Here the task is to find, among 16 crystals that contain aluminium, a crystal with a longitudinal speed of sound of 4.766 km/s, within 0.200 km/s. The longitudinal speed of sound is calculated in UPET with PET-MAD-S 1.6, candidate by candidate. The following table gives the known mean atomic mass of every candidate.

| candidate | mean atomic mass (u) |
|---|---|
| Al3GaSb2As2 (Cmm2) | 68.00 |
| Zr4Al2CN (P-3m1) | 55.61 |
| AlGa5As3P3 (Cm) | 57.77 |
| BaAlSn (P-6m2) | 94.34 |
| Al4Co3Ru (Im-3m) | 48.22 |
| AlGaInP3 (Cm) | 50.74 |
| Al4SbAs2P (Cm) | 51.31 |
| AlAuN2 (R3m) | 62.99 |
| Ti2AlCu (P2_1/m) | 46.57 |
| Al4As3P (Amm2) | 45.46 |
| AlB4N5 (R3m) | 14.03 |
| Al6In2As5N3 (Pm) | 50.51 |
| Al4In2PN5 (P3m1) | 36.55 |
| CaAl4PbSe8 (P422) | 70.50 |
| AlGa4N5 (I-4) | 37.59 |
| InAlN2 (P4/mmm) | 42.45 |

Previous results for crystals that contain aluminium show mean atomic mass and longitudinal speed of sound mostly moving in opposite directions, those with a higher mean atomic mass having a lower longitudinal speed of sound. This guides the selection.

Al6In2As5N3 is taken first, with a result of 5.876 km/s. The value exceeds the target, so the search moves to a higher mean atomic mass, taking Zr4Al2CN (55.61 u). Its result is 6.813 km/s. The result for Zr4Al2CN moved away from the target, against the rule of thumb, so the mean atomic mass is not all that counts. The search goes on. To bring the value down, a crystal with a higher mean atomic mass is needed. CaAl4PbSe8, with 70.50 u, gives 3.778 km/s. A straight line through the last two results puts the target at a mean atomic mass of about 65.65 u. Among the crystals left, Al3GaSb2As2 comes nearest, with 68.00 u, and it gives 4.854 km/s. This crystal meets the target, and the search ends after four runs.